# Search among crystals with the Heusler structure for a target Fermi velocity

Task: find which of 11 crystals with the Heusler structure has a Fermi velocity of 4.2 ×10⁵ m/s, within 0.2 ×10⁵ m/s. The Fermi velocity is calculated for one candidate at a time with TPSS in VASP. The candidates and their volumes per atom, as obtained in earlier calculations, are listed here.

```
candidate,volume per atom (Å³)
MnGaNi2,11.8
AlGaRu2,13.5
AlGaCo2,11.4
MnAlCu2,12.7
MnGaPd2,14.5
MnAg2Sn,18.1
MnAlNi2,11.8
HfVFe2,13.4
MnNi2Sn,13.4
MnAlCo2,11.2
MnGaCo2,11.3
```

Guiding rule, from earlier results for crystals with the Heusler structure: the volume per atom and the Fermi velocity mostly rise together, so a larger volume per atom points to a higher Fermi velocity. The search begins with MnAlCu2, for which the result is 7.7 ×10⁵ m/s. The value exceeds the target. Next is MnAlCo2, which has a smaller volume per atom (11.2 Å³). Result: 1.6 ×10⁵ m/s. Since the result is below target, MnAlNi2 is chosen for its larger volume per atom of 11.8 Å³. It gives 4.3 ×10⁵ m/s. The value agrees with 4.2 ×10⁵ m/s within tolerance, which identifies this crystal as the one being searched for.